The question is at which biaxial strain in the (0001) plane the volume per atom of AlGa3O6 (R3) reaches 9.96 Å³, within 0.03 Å³. This is answered by calculations with PBE in VASP. Only a fixed set of settings can be used for the runs, namely -1.5, 0, +1.5 and +3 %.

The initial run was done at 0 % and yields 9.75 Å³.

The value so far is too low. Since stretching a crystal usually gives it more volume, the next run uses +3 %, which gives 10.15 Å³.

A straight line through the last two runs reaches the target at about +1.6 %. The nearest available setting is +1.5 %, which gives 9.95 Å³.

This falls within the tolerance, so the search is complete after three runs.